Which of 8 crystals of space group R-3m that contain sulfur has a formation energy of 0.23 eV/atom, within 0.02 eV/atom? The formation energy is calculated for one candidate at a time with AM05 in SIESTA.

The mean atomic mass of each candidate is already known:

| candidate | mean atomic mass (u) |
|---|---|
| Ge2SeS | 64.07 |
| Co3Pb2S2 | 93.62 |
| Sn2SeS | 87.11 |
| Rh3Pb2S2 | 112.46 |
| Ni3Pb2S2 | 93.51 |
| Li4Tl2CS | 60.07 |
| ZnPbS2 | 84.17 |
| Na6CS | 22.75 |

The candidates are crystals of space group R-3m that contain sulfur. In earlier results for such crystals, a higher mean atomic mass mostly went with a lower formation energy. This rule guides the search.

The search starts with Ge2SeS, whose formation energy is -0.26 eV/atom. The result is below the target, so a crystal with a lower mean atomic mass comes next. This is Na6CS, with 22.75 u. Its result is 0.24 eV/atom. This is the crystal sought. The search took two runs.